### Finding the right pressure for the shortest interatomic distance of HfN (rock salt)

The aim was a shortest interatomic distance of 2.138 Å for HfN (rock salt), within 0.009 Å, by adjusting the pressure. All runs were PBE calculations in the unnamed plane-wave code. The set-up only allows runs at -2, -1, 0, 3, 15, 30, 50, 75 and 100 GPa, so I can't check any intermediate values.

A first calculation at 0 GPa came out at 2.274 Å.

So far the value had come out too high. As pressure usually brings the atoms closer together, the sensible next step was 30 GPa, and that run gave 2.204 Å.

A straight line through the last two runs reaches the target at about 58.3 GPa. The nearest available setting is 50 GPa, which gave 2.170 Å.

Fitting a straight line to the last two runs points to about 68.8 GPa. The run at 75 GPa, as close to that as the settings allow, gave 2.134 Å.

That falls within the tolerance, so no further runs were needed.